Biaxial strain in the (0001) plane as a control on the volume per atom of Ca2AlCd2As (P-6)

Which biaxial strain in the (0001) plane gives Ca2AlCd2As (P-6) a volume per atom of 22.96 Å³, within 0.02 Å³? We answer this with PBEsol calculations in VASP. Here the calculation accepts only a few settings, namely -1, -0.5, 0, +0.5 and +1 %.

A first calculation at 0 % gives 23.07 Å³. So far the result is too high. We know that stretching a crystal usually gives it more volume. This points us to −1 %, and the run there gives 22.83 Å³. We fit a straight line to the last two runs and read off about −0.46 %. The run at −0.5 %, nearest to that, gives 22.95 Å³. We are now within the tolerance, so no further run is needed. The search takes three runs in total.